For TiTaC (Imma), we vary the biaxial strain in the (001) plane and calculate the mean nearest-neighbour distance with PBEsol in VASP until it meets 2.1087 Å, within 0.0008 Å. For this question, the workflow performs runs at 0, +0.75, +1.5 and +2.25 % and at no intermediate setting.

Starting at 0 %, the calculation gives 2.1148 Å.
Because the first run already sits at an extreme setting and its value is too high, the search can only move in one direction. The next run takes +0.75 % and yields 2.1082 Å.
This value falls within the tolerance, and the search concludes.
Interpolated between the runs, exactly 2.1087 Å lies at roughly +0.693 %.